Screening crystals of space group I4mm that contain selenium for a specified formation energy

Among 15 crystals of space group I4mm that contain selenium, a crystal is sought with a formation energy of 0.3341 eV/atom, within a tolerance of 0.0400 eV/atom. The formation energy of each candidate is calculated in turn with PBEsol, using VASP. Previous calculations supply the following values of the volume per atom for the candidates.

```
candidate    volume per atom (Å³)
Sn3TeSeS                     27.4
SnPb4Se2S3                   26.3
ZrHf3Si4Se4                  17.8
SnPbSeO2                     17.5
Cd3TeSeS                     23.4
VMoSe5                       34.9
Ca3MnReSe7                   23.9
CuGe4Te2Se3                  22.1
Pb5Te2SeS2                   29.8
Ge3TeSeS                     22.6
WSiSe5                       41.4
Ni6SbSe2                     13.7
Pb3TeSeS                     29.4
Ta4SeS3N4                    12.9
Th4Se3SO4                    18.3
```

For crystals of space group I4mm that contain selenium, earlier results suggest that a larger volume per atom usually accompanies a higher formation energy, and the candidates are chosen with this in mind.

The first candidate is Pb5Te2SeS2, for which the formation energy comes out as -0.4224 eV/atom. Since the value falls short of the target, the next candidate should have a larger volume per atom. The choice falls on VMoSe5 (34.9 Å³), which gives 0.0012 eV/atom. The last two results, joined by a straight line, point to a volume per atom of about 38.9 Å³. This is best matched among the remaining candidates by WSiSe5 (41.4 Å³), for which the value is 0.3407 eV/atom. This crystal thus satisfies the criterion, and the search ends here.